Identifying a crystal of specified minimum direct gap among crystals of space group Imm2

The task is to identify which of 13 crystals of space group Imm2 has a minimum direct gap of 4.1 eV, within 0.1 eV. The minimum direct gap is calculated with r2SCAN+rVV10 in the unnamed plane-wave code, one candidate at a time. The formation energy of each candidate is known from earlier calculations and is listed below.

| candidate | formation energy (eV/atom) |
|---|---|
| YSc2In2N5 | -1.270 |
| In3As2P | -0.355 |
| Cd5TeSe3S | -0.690 |
| Cd4HgS5 | -0.720 |
| SrHf2PbO6 | -3.264 |
| Ge3Sn5O8 | -1.310 |
| ZnCd2S3 | -0.892 |
| Cu2GeTeS2 | -0.335 |
| CaHf2PbO6 | -3.241 |
| Al4GaP5 | -0.687 |
| AlB3N4 | -0.979 |
| Ga3As2P | -0.460 |
| BaHf2PbO6 | -3.266 |

In earlier results for crystals of space group Imm2, the crystals with a higher formation energy mostly have a smaller minimum direct gap. The search makes use of this. Cd4HgS5 is calculated first. Its minimum direct gap is 1.1 eV. Since the result is too low, the search moves to a lower formation energy. The candidate SrHf2PbO6, whose formation energy is -3.264 eV/atom, gives 4.1 eV. It is thus the crystal that was sought, and the search ends here.